Among 12 crystals of space group Pm, we look for one whose minimum direct gap is 0.61 eV, give or take 0.10 eV, using PBE+D3 in SIESTA to calculate one candidate after another. We already have the mean atomic mass of each crystal, as listed here.

```
candidate    mean atomic mass (u)
Ga3AlN4                      36.5
Cd3HgSeS3                    89.1
Zn3HgS4                      65.6
RbNaH2O2                     23.7
CsNaH2O2                     31.7
MgZnO2                       30.4
LaBrCl2                      72.4
BiSb3Te2Se4                 114.5
Al8Te3Se3S2                  56.2
Ga3In5Se5S3                  79.6
Ga8Te3Se3S2                  77.6
KNaH2O2                      16.0
```

Earlier results for crystals of space group Pm show that those with a higher mean atomic mass mostly have a smaller minimum direct gap. This guides the choice of the next candidate. First up is MgZnO2, which gives 1.86 eV. Since the result is too high, the search turns to Zn3HgS4, whose mean atomic mass is higher at 65.6 u. Its result is 1.31 eV. A linear estimate from the last two results points to a mean atomic mass near 110.4 u. The closest remaining candidate is BiSb3Te2Se4, with 114.5 u, and its result is 0.32 eV. The last two results, taken along a straight line, suggest a mean atomic mass of about 100.2 u. Among the remaining candidates, Cd3HgSeS3 with 89.1 u lies closest. Its result is 0.58 eV. This crystal meets the target, and the search stops here.